# Matching a required band gap among crystals that contain indium

Which of 12 crystals that contain indium has a band gap of 0.551 eV, within 0.100 eV? The band gap is calculated with PW91 in GPAW 26.7.0 for one candidate at a time. Before these calculations, the structures were relaxed with PBEsol.

For all candidates, the mean atomic mass is known beforehand. It is listed below.

| candidate | structure | mean atomic mass (u) |
|---|---|---|
| GaInAg2Te4 | I-4 | 113.8 |
| ScGa2InN4 | P3m1 | 44.4 |
| GaIn2P3 | I-4m2 | 65.4 |
| GaIn2Cu3Se3S3 | P31m | 68.6 |
| InAlN2 | P3m1 | 42.5 |
| In3AsP2 | P3m1 | 80.2 |
| Al3InO6 | Cm | 29.2 |
| Al2In2SbP3 | Cmm2 | 62.3 |
| AlGaIn4As5P | Cm | 80.1 |
| Ga2InN3 | P3m1 | 49.4 |
| InGeSbSe4 | I-4m2 | 89.3 |
| Sc3InO6 | Cm | 34.6 |

Earlier results for crystals that contain indium show that those with a higher mean atomic mass mostly have a smaller band gap. This relation guides the choice among the candidates.

The first candidate is GaIn2Cu3Se3S3, whose band gap comes out as 0.000 eV.

The value falls short of the target, so the search moves to a lower mean atomic mass, taking Al2In2SbP3 (62.3 u). Its result is 0.433 eV.

Too low a result calls for a lower mean atomic mass. The choice falls on Ga2InN3, whose mean atomic mass is 49.4 u, and it gives 0.529 eV.

With this result the search is complete after three runs, and this crystal is the one sought.